Calculations with SevenNet-0 in SevenNet are used to search 11 crystals of space group C2/c for a density of 4.185 g/cm³, within 0.100 g/cm³. One candidate is calculated at a time. The mean atomic mass of each candidate is already known and is listed below.

```
candidate  mean atomic mass (u)
AuAsO3                     64.0
MgSi2SnO6                  29.5
CaSiSnO5                   33.4
TiSiGe                     49.5
LaTaO4                     64.0
FeSbO2F2                   41.3
Ba2TeO5                    60.3
Ca2InPd2                   81.6
SrZnSi2O6                  30.5
Sr2InPd2                  100.6
Fe4B3                      36.5
```

Among crystals of space group C2/c, a higher mean atomic mass has in earlier results mostly gone with a higher density. The choice of candidates is guided accordingly.

1. The search begins with MgSi2SnO6. Its density is calculated as 3.544 g/cm³.
2. To raise the result, the next crystal has a higher mean atomic mass: FeSbO2F2, at 41.3 u. Its calculation gives 4.959 g/cm³.
3. The linear estimate based on the last two results corresponds to a mean atomic mass of approximately 34.8 u. The next candidate is therefore CaSiSnO5, with 33.4 u, which gives 4.356 g/cm³.
4. Using a linear estimate from the last two results, the target corresponds to a mean atomic mass of about 31.2 u. SrZnSi2O6 is closest with 30.5 u, and its calculation yields 4.179 g/cm³.

The search is therefore complete, with this crystal as the result after four runs.